A wanted lattice parameter c for GeBiSbTe4 (I-4m2) by adjusting the pressure

At which pressure does the lattice parameter c of GeBiSbTe4 (I-4m2) reach 12.05 Å, within 0.02 Å? Runs with PW91 in SIESTA answer this. The choice is limited to 0, 0.5, 1 and 2 GPa, since calculations are possible at these settings and at no others.

First, 2 GPa: the run gives 12.01 Å. It is known that pressure usually shortens the lattice parameters. Because the current value is too low, the next run used 1 GPa and obtained 12.12 Å. No available setting meets the tolerance. The target of 12.05 Å falls between the results of the adjacent settings 1 GPa and 2 GPa, with 2 GPa the closer at 12.01 Å. By linear interpolation the target would be reached at about 1.64 GPa.